# Finding a target band gap among crystals that contain aluminium

Goal: a band gap of 2.8 eV, to within 0.1 eV. The candidates are 9 crystals that contain aluminium. PBEsol calculations in FLEUR MaX-R8.1 are run for one at a time. The structures were relaxed beforehand with PBE, a different method.

We already have the mean atomic mass for all candidates:

```
candidate                  mean atomic mass (u)
AlGa2InSb4 (R3m)                             96
Al3BiSbP (P3m1)                              74
YAl2InN4 (Cmmm)                              39
ScAl2GaO6 (R3)                               26
Sc2AlN3 (Immm)                               26
Ta2Nb2Al10CuAg (I4/mmm)                      62
GdAlO3 (cubic perovskite)                    46
AlGaO3 (R-3c)                                29
Al2Ga3InP6 (Pm)                              47
```

We can use a trend here. Earlier results for crystals that contain aluminium show that the band gap is mostly smaller where the mean atomic mass is higher. This points to the next candidate.

The search begins with ScAl2GaO6. It gives 4.1 eV.

Above target, so the search turns to a higher mean atomic mass. Al2Ga3InP6 has 47 u and gives 1.4 eV.

By a straight line through the last two points, the target needs a mean atomic mass near 36 u. YAl2InN4 is closest, at 39 u, and gives 0.8 eV.

This goes against the rule of thumb. YAl2InN4 moved the result away from the target. Other factors matter besides mean atomic mass. The search continues. Since the value lies below the target, I choose a crystal with a lower mean atomic mass. This is AlGaO3 (29 u), which gives 2.8 eV.

That is close enough to 2.8 eV. The search ends after four runs.